This search looks for the biaxial strain in the (001) plane giving Ba3Zr2S7 (I4/mmm) a minimum direct gap of 1.025 eV, with a tolerance of 0.004 eV. Each run is an r2SCAN+D3(BJ)-ATM calculation in the unnamed plane-wave code. Runs can only be done at -2.4, -1.6, -0.8 and 0 %. Nothing in between is available.

The first run, at -0.8 %, gives 1.091 eV. Too high so far. A second run at -1.6 % is needed to see which way to move. Result: 1.066 eV.

A straight line through the last two runs reaches the target at about -2.91 %. The nearest setting available is -2.4 %, which gives 1.025 eV. That is within the tolerance of the target, so the search stops here after three runs.

All runs so far, in the order they were made:

```
strain (%)  minimum direct gap (eV)
-0.8                          1.091
-1.6                          1.066
-2.4                          1.025
```